Which biaxial strain in the (0001) plane gives TiSi4C5 (R3m) a minimum direct gap of 1.408 eV, within 0.008 eV? Runs with PBE in CP2K 2026.2 are used to find it. The structures used here come from an earlier relaxation with PBEsol. Runs are available only at -2, -1, 0, +1 and +2 %.

Starting at 0 %, the calculation gives 1.448 eV. This lies above the target. A single run cannot show the trend, so the next run is at +1 %. The result is 1.490 eV. From a straight line through the last two runs, the target lies at about -1.0 %. At -1 %, the nearest setting, the result is 1.410 eV. No further runs are needed. The tolerance is met.